This search goes through 9 crystals of space group C2 looking for a formation energy of -3.260 eV/atom within 0.080 eV/atom. The formation energy of each candidate comes from a separate PBE calculation in SIESTA 5.4.2.

Here is the volume per atom for each candidate, as found in earlier calculations.

\begin{tabular}{lr}
\hline
candidate & volume per atom (Å³) \\
\hline
SiGe2SnS8 & 25.593 \\
In4N3F3 & 14.899 \\
LaYTa2O8 & 13.350 \\
Si2SnO6 & 14.023 \\
HfCoNiSi2 & 13.568 \\
Li4SiCS6 & 19.323 \\
Si2SnSe6 & 28.613 \\
Si2SnS6 & 24.249 \\
GaIn10Sn & 27.481 \\
\hline
\end{tabular}

The search draws on a trend seen in earlier results for crystals of space group C2: a larger volume per atom mostly comes with a higher formation energy.

We start with SiGe2SnS8, which gives -0.356 eV/atom.

Too high, so we pick a candidate with a smaller volume per atom. LaYTa2O8 has 13.350 Å³ and gives -3.311 eV/atom.

This crystal meets the target within the tolerance. The search took two runs in total.